# Screening crystals that contain magnesium for one particular refractive index

Among 10 crystals that contain magnesium, we look for a refractive index of 2.253, within 0.030. Calculations with r2SCAN in the unnamed plane-wave code handle one candidate at a time.

For each candidate, the minimum direct gap comes from earlier calculations. They are listed below.

| candidate | structure | minimum direct gap (eV) |
|---|---|---|
| Mg6TeSe5 | P3m1 | 2.257 |
| MgHfSe3 | R-3 | 2.116 |
| CaMgC4 | Cmmm | 2.979 |
| MgHfAl2O6 | R3 | 5.864 |
| MgCu2SiSe2S2 | Fmm2 | 1.670 |
| Mg2AlAgTe4 | I-42m | 2.307 |
| Mg2GaAgSe4 | I-42m | 2.000 |
| MgTe | zinc blende | 3.106 |
| SrMg2O3 | Immm | 4.093 |
| MgTaNbO6 | P-42_1m | 2.871 |

Earlier results for crystals that contain magnesium show a pattern. Those with a larger minimum direct gap mostly have a lower refractive index. That helps steer the search.

1. The first calculation is for Mg2GaAgSe4. It yields 2.351.
2. The result is too high. The next pick is Mg2AlAgTe4, with a larger minimum direct gap of 2.307 eV. It returns 2.458.
3. The guide misleads here. The result for Mg2AlAgTe4 moved away from the target, showing that the minimum direct gap is not everything. We keep going. Since the result exceeds the target, we turn to a larger minimum direct gap and take MgTe, with 3.106 eV, which gives 2.226.

This crystal matches 2.253 closely enough. The search is over.